# A target minimum direct gap among crystals that contain silicon

The question is which of 12 crystals that contain silicon has a minimum direct gap of 1.891 eV, to within 0.200 eV. Candidates are calculated one after the other with MS2 in GPAW. The atomic positions and cell shapes had been optimised with PBEsol in advance.

The table below lists the candidates together with their mean atomic mass, which is already known.

```
candidate	mean atomic mass (u)
Si3Ge5SnPb (P1)	77.3
SiO2 (Pna2_1)	20.0
SiSn3C4 (P-43m)	54.0
ScInSiSnO7 (P1)	38.1
SiGe (P3m1)	50.4
ZnSiN2 (Pna2_1)	30.4
SnSiO4 (F-43m)	35.1
HfSi4C5 (P3m1)	35.1
SiO2 (P3_221)	20.0
SiGe2Sn (P-4m2)	73.0
Ga2SiGeO7 (Cm)	32.0
ZrHfSi2O8 (I-4m2)	37.8
```

For crystals that contain silicon, the minimum direct gap has mostly decreased as the mean atomic mass increased in earlier results. The choice of the next candidate follows this pattern.

The search starts with SiGe2Sn, which gives 0.516 eV. The value falls short of the target, so the search moves to a lower mean atomic mass. The next candidate, SiSn3C4, has 54.0 u. It yields 1.834 eV. This crystal meets the target of 1.891 eV within the tolerance. Two runs were needed in total.